Objective: identify which of 15 films that contain arsenic has a band gap of 0.594 eV, within 0.070 eV. The band gap is calculated with PBE in CP2K, one candidate at a time.

Mean nearest-neighbour distance for each candidate, from earlier calculations:

```
candidate	crystal structure	film	mean nearest-neighbour distance (Å)
Co2SbAsS2(001)	P2_1	11.5 Å	2.2925
NbAs2(110)	I4/mmm	12.0 Å	2.6833
TaAs(110)	I4_1md	3.6 Å	2.5732
RbAsF6(11-20)	R-3	7.8 Å	1.9405
NiAs2(010)	Pnnm	11.5 Å	2.3542
BaNi2As2(010)	C2/m	8.4 Å	2.5192
GaInAsP(11-20)	P3m1	8.1 Å	2.4615
GaIn2As2P(11-20)	P3m1	6.3 Å	2.5245
AlGaAsN(11-20)	P3m1	5.3 Å	2.0386
Cd2As2O7(110)	C2/m	5.6 Å	1.8233
AlAs(110)	zinc blende	8.1 Å	2.4582
Sn2Sb3As5(11-20)	–	10 Å, Sn at the surface	2.7687
In5Bi3As2(100)	–	12 Å, As at the surface	2.9229
TaNbAsP(010)	Imm2	10.2 Å	2.5369
Ga2AsP(11-20)	R3m	3.9 Å	2.3541
```

Guide for films that contain arsenic: a larger mean nearest-neighbour distance mostly means a smaller band gap, according to earlier results.

The search starts with Sn2Sb3As5(11-20), which gives 0.000 eV. To raise the value, a crystal with a smaller mean nearest-neighbour distance is taken: NbAs2(110), at 2.6833 Å. Its result is 0.000 eV. The result is below the target, so the next candidate has a smaller mean nearest-neighbour distance: GaIn2As2P(11-20), at 2.5245 Å. It gives 0.608 eV. This crystal meets the target of 0.594 eV within tolerance. The search ends after three runs.